Finding the strain along [001] under uniaxial stress that gives SiGe5N8 (Pm) the wanted maximum zone-centre phonon frequency without LO shift

I searched for the strain along [001] under uniaxial stress that gave SiGe5N8 (Pm) a maximum zone-centre phonon frequency without LO shift of 942 cm⁻¹ within 1 cm⁻¹, calculating each setting with PBEsol in the unnamed plane-wave code. Runs were possible at -0.75, 0, +0.75 and +1.5 % and at no other settings.

I started at 0 %, which gave 936 cm⁻¹. Too low, and one point was not enough to know the direction. A second run at +0.75 % gave 931 cm⁻¹.

A straight line through the last two runs reached the target at about −0.90 %. The nearest available setting was −0.75 %, which gave 942 cm⁻¹. Since that was close enough to 942 cm⁻¹, no further runs were needed.